Search over 13 lead-doped crystals. Target substitution energy: 5.44 eV within 0.30 eV. Each candidate is a separate r2SCAN calculation in the unnamed plane-wave code.

For each candidate, the distance to the site's neighbours is already known from earlier calculations. The values are:

```
candidate    crystal structure                                                                 defect  mean distance to neighbours (Å)
Y2O3                      Ia-3                                             Pb-doped, cell of 40 atoms                            2.372
CaF2                  fluorite                                             Pb-doped, cell of 48 atoms                            2.494
Ga2Ag2TeS3                  C2                                             Pb-doped, cell of 32 atoms                            2.759
In2Si2O7                  C2/m                                             Pb-doped, cell of 33 atoms                            2.363
ScAl3C3               P6_3/mmc                                             Pb-doped, cell of 56 atoms                            2.235
Ga4InCu3O8                Pmm2                                             Pb-doped, cell of 32 atoms                            2.204
Sc2Ge2Te4Se                 Cm                                             Pb-doped, cell of 36 atoms                            3.141
Zn2AlCuTe4               I-42m                                             Pb-doped, cell of 40 atoms                            2.979
BaCu2O2               I4_1/amd                                             Pb-doped, cell of 30 atoms                            2.439
LaYAl2O6                   R32                                             Pb-doped, cell of 40 atoms                            2.221
ThGa2                   P6/mmm  Pb-doped, −0.75% biaxial strain in the (0001) plane, cell of 24 atoms                            2.580
Co2NiS4               I4_1/amd                                             Pb-doped, cell of 28 atoms                            2.591
ZnGeAs2                  I-42d                                             Pb-doped, cell of 40 atoms                            2.672
```

Known trend for lead-doped crystals: as distance to the site's neighbours rises, substitution energy mostly falls. The choice of candidates follows this. Starting candidate: Pb-doped Y2O3, with 7.73 eV. Too high. So the next pick has a larger distance to the site's neighbours. Pb-doped Co2NiS4, with 2.591 Å, gives 2.48 eV. Linear estimate from the last two results: distance to the site's neighbours of about 2.468 Å. Nearest remaining candidate: Pb-doped CaF2, 2.494 Å. Result: 5.31 eV. The target was 5.44 eV. This crystal meets it. No further candidates are needed.